This section asks which biaxial strain in the (10-10) plane gives TaSi2 (P6_222) a mean nearest-neighbour distance of 2.600 Å, within 0.002 Å, and answers it with r2SCAN calculations in VASP. Calculations can be done at 0, +0.5, +1 and +1.5 % and at no other setting.

At +1 %, the first run gives 2.589 Å. It is known that stretching a crystal usually moves its atoms apart. With the current value too low, the search continues at +1.5 %, which yields 2.599 Å. The result lies close enough to 2.600 Å, so the search stops after two runs.